### Screening films with (100) faces for one particular band gap

Among 8 films with (100) faces, we look for a band gap of 2.25 eV, within 0.10 eV. Calculations with r2SCAN in the unnamed code handle one candidate at a time.

The mean nearest-neighbour distance of every candidate is known from previous calculations. Here they are.

```
candidate      crystal structure    film  mean nearest-neighbour distance (Å)
PbSbS2Br(100)               C2/m  13.7 Å                                2.656
AuPdSn8(100)                C222  13.2 Å                                2.752
Ga2O3(100)                  Pbcn   3.7 Å                                1.895
SrTiO3(100)               I4/mcm   8.2 Å                                1.997
ThSO(100)                 P4/nmm   9.8 Å                                2.511
NbSi2(100)                I4/mmm   6.6 Å                                2.537
LaInO(100)                P4/nmm   6.1 Å                                2.541
Zr2Au(100)                I4/mmm   5.0 Å                                2.888
```

In earlier results for films with (100) faces, those with a larger mean nearest-neighbour distance mostly had a smaller band gap. This rule shapes which candidate comes next.

1. We start with NbSi2(100). The calculation gives 0.00 eV.
2. This is below the target. A candidate with a smaller mean nearest-neighbour distance should help, and Ga2O3(100) has one, at 1.895 Å. Its result is 2.42 eV.
3. A straight line through the last two results puts the target at a mean nearest-neighbour distance of about 1.940 Å. Of the candidates left, SrTiO3(100) comes nearest, at 1.997 Å. It gives 2.83 eV.
4. With SrTiO3(100), the value went the wrong way. The mean nearest-neighbour distance clearly does not tell the whole story. We continue. To bring the value down, the next candidate has a larger mean nearest-neighbour distance: ThSO(100) (2.511 Å). The result is 2.32 eV.

That result is close enough to the target of 2.25 eV. The search ends with this crystal.